For SiO2 (P3_121), I look for the share of Si replaced by Ti that brings the maximum zone-centre vibration frequency to 1097 cm⁻¹, with a tolerance of 9 cm⁻¹. Each run is a PBE calculation in VASP. I can only run the calculation at the following settings: 0, 33.3, 66.7 and 100 %.

A run at 0 % comes first, and it yields 1138 cm⁻¹. My first run used a setting at the end of the range, and its value came out too high. Only settings on one side remain, so I try 66.7 % next, which gives 1028 cm⁻¹.

If I draw a straight line through the last two results, it meets the target near 25 %. I run the closest available setting, 33.3 %, and obtain 1093 cm⁻¹. With this I have reached 1097 cm⁻¹ within the tolerance, after three runs in all.